## Screening crystals that contain magnesium for a target band gap

Using r2SCAN in VASP, candidates from 13 crystals that contain magnesium are calculated in turn to find a band gap of 2.58 eV, within 0.10 eV.

From earlier calculations, formation energy for each candidate is as follows.

| candidate | formation energy (eV/atom) |
|---|---|
| Mg3SeS2 (Imm2) | -1.5881 |
| MgSiAs2 (I-42d) | -0.4249 |
| MgZn3Cd2O6 (Cm) | -1.6955 |
| BaMgAgGe2 (I-4m2) | -0.4815 |
| Mg2ZnTe3 (P-3m1) | -0.7043 |
| Li2MgZrO4 (I-4m2) | -3.0127 |
| MgZn3Sb2S (P4/mmm) | -0.0061 |
| Mg3Sb2As2P2 (Cmm2) | -0.1814 |
| Sr2MgWO6 (P4/mcc) | -2.9433 |
| Mg2ZnCd2Ni (F222) | -0.1053 |
| MgCd2SnS4 (P3m1) | -0.8210 |
| Mg3PtTe2Se2 (Pmmm) | -0.7639 |
| Mg3CdSeS3 (Amm2) | -1.3962 |

Earlier results for crystals that contain magnesium show that those with a higher formation energy mostly have a smaller band gap. This guides the choice.

First candidate: MgSiAs2, with a band gap of 1.52 eV.

To raise the result, the next crystal has a lower formation energy: Mg3CdSeS3, at -1.3962 eV/atom. Its calculation gives 2.54 eV.

Mg3CdSeS3 meets the target with 2.54 eV, after two runs.